At which biaxial strain in the (001) plane does the minimum direct gap of BaSe (rock salt) come to 1.937 eV, within 0.009 eV? This is answered by PBE+SOC calculations carried out in GPAW. The crystal structures were relaxed with PBEsol before these calculations. Calculations can be carried out only at -2, -1, 0, +1 and +2 %.

A first run is made at 0 %, giving 1.904 eV.

This is too low, and the direction is not yet known, so a second run is made at -1 %. It gives 1.843 eV.

A straight line through the last two runs reaches the target at about +0.5 %. The nearest available setting is +1 %, which gives 1.936 eV.

Since the target is reached within the tolerance, the search is complete.